The bulk modulus is to be 86 GPa, within 6 GPa, for one of 11 crystals that contain lanthanum. Candidates are calculated singly with MACE-MPA-0, using MACE.

We begin with the mean nearest-neighbour distance of each candidate, known from earlier calculations.

```
candidate   structure  mean nearest-neighbour distance (Å)
LaB5C            P4mm                                 1.83
LaTiSi         I4_1md                                 2.79
LaNbSe4          C2/c                                 2.61
La2ScGaO6       Fm-3m                                 2.13
La2CoNiSe6        R-3                                 2.58
La2AlFeO6         R-3                                 2.04
LaTiAl2O6      P4/mmm                                 2.00
La2Al2GaAs       Imm2                                 2.74
LaAl2C         P6_222                                 2.34
LaPb2Bi        P4/mmm                                 3.46
La4TeS3O4          Cm                                 2.35
```

We are guided by earlier results for crystals that contain lanthanum: where the mean nearest-neighbour distance is larger, the bulk modulus is mostly lower.

We begin with LaTiSi, which gives 72 GPa.

Since the value falls short of the target, we choose a smaller mean nearest-neighbour distance: LaNbSe4 (2.61 Å), which gives 42 GPa.

For LaNbSe4 the value moved the wrong way, so the mean nearest-neighbour distance is clearly not the only factor. The search carries on. Since the value falls short of the target, we choose a smaller mean nearest-neighbour distance: LaAl2C (2.34 Å), which gives 89 GPa.

The result agrees with the target of 86 GPa within the tolerance, so this is the crystal sought.